### Finding the biaxial strain in the (11-20) plane at which K3Li3AsP (R3m) reaches a given minimum direct gap

To find the biaxial strain in the (11-20) plane that gives K3Li3AsP (R3m) a minimum direct gap of 1.251 eV within 0.006 eV, I ran PBEsol calculations in GPAW. The available settings for runs are -1.5, -0.75, 0, +0.75 and +1.5 %, and no others.

Starting at 0 % gives 1.215 eV. Since the result is too low and a single run shows no direction, I ran +0.75 % next. It gives 1.170 eV. The last two runs give a linear estimate of about -0.60 %. The next run is at -0.75 %, the nearest setting, and gives 1.236 eV. Since the last step helped but not enough, the next setting is -1.5 %, which gives 1.255 eV. That is within the tolerance of the target, so the search ends here.

For reference, the full list of runs, oldest first:

| strain (%) | minimum direct gap (eV) |
|---|---|
| 0 | 1.215 |
| 0.75 | 1.170 |
| -0.75 | 1.236 |
| -1.5 | 1.255 |